### Picking a crystal with a set electron affinity from films that contain oxygen

To find a crystal among 14 films that contain oxygen with an electron affinity of 3.043 eV (within 0.200 eV), I calculated candidates one at a time using SCAN in VASP. All calculations start from structures already relaxed with r2SCAN. Earlier calculations give the band gap of every candidate, listed below.

\begin{tabular}{lrrr}
\hline
candidate & crystal structure & film & band gap (eV) \\
\hline
LiGaO2(100) & Pna2\_1 & 8.1 Å & 2.348 \\
MgGeO2(001) & Pnma & 5.0 Å & 3.296 \\
NaHO(010) & P2\_1/m & 5.1 Å & 3.037 \\
Ag2SO4(010) & Fddd & 14.2 Å & 1.587 \\
CO2(100) & P4\_12\_12 & 8.1 Å & 5.347 \\
AgReO4(001) & I4\_1/a & 5.7 Å & 2.199 \\
Li2SO4(001) & P2\_1/c & 7.9 Å & 6.493 \\
MgZnO2(11-20) & P3m1 & 9.8 Å & 2.529 \\
Cd2Sn3O8(110) & C2/m & 10.9 Å & 1.438 \\
ScInO3(0001) & R-3 & 19.1 Å & 3.435 \\
NaIO4(001) & I4\_1/a & 5.9 Å & 2.945 \\
ZrSiGe2O8(100) & Cmmm & 9.3 Å & 1.407 \\
LaLuO3(11-20) & P3m1 & 3.7 Å & 3.307 \\
TiO2(110) & rutile & 9.8 Å & 1.712 \\
\hline
\end{tabular}

The choice is guided by a trend seen in earlier results for films that contain oxygen: a larger band gap mostly goes with a smaller electron affinity.

First up is TiO2(110), which gives 6.035 eV. To bring the value down, ScInO3(0001) is next, as its band gap is larger (3.435 eV). The result is 2.991 eV. Close enough: this is the crystal that was wanted.